Calculations with PET-OMat-S in UPET determine the biaxial strain in the (11-20) plane that brings the in-plane stress of Ba3SrSi8 (R32) to -1.66 GPa within 0.20 GPa. Runs are possible only at -1.6, -0.8, +0.8 and +1.6 %.

First run at +1.6 % gives 1.48 GPa. The result is too high, and more stretching needs more tensile stress. The search therefore continues with +0.8 %, giving 0.75 GPa. A straight line through the last two runs reaches the target at about -1.84 %. The nearest available setting, -1.6 %, gives -1.65 GPa. The search is complete after three runs, as this result lies within tolerance.